The question was at which biaxial strain in the (0001) plane the mean nearest-neighbour distance of Si5Ge (P3m1) reaches 2.365 Å, to within 0.001 Å. I've tried to answer it with Tersoff calculations in LAMMPS. I should mention that I'm limited to 0, +0.75, +1.5 and +2.25 %, and runs at any other setting aren't possible.

To begin with I did a run at +2.25 % and got 2.373 Å.

So far the value had come out too high. As stretching a crystal usually moves its atoms apart, the sensible next step was +0.75 %, and that run gave 2.364 Å.

That falls within the tolerance, so no further runs were needed.

Interpolating between the runs, exactly 2.365 Å would be reached at about +0.917 %.